Target lattice parameter a for RuSe2 (Pa-3): search over pressure

This search targets a lattice parameter a of 5.933 Å, within 0.004 Å, for RuSe2 (Pa-3), varying the pressure. All runs use PBEsol in SIESTA 5.4.2. Calculations are available only at the following settings: 0, 1.5, 3, 4.5 and 6 GPa.

A first calculation at 0 GPa gives 5.987 Å. It is known that pressure usually shortens the lattice parameters. As the value was too high, the search moved to 3 GPa, and the result was 5.949 Å. Linear estimation from the last two runs places the target near 4.3 GPa. The closest available setting, 4.5 GPa, gives 5.931 Å. The result agrees with the target of 5.933 Å within the tolerance, so no further runs were made.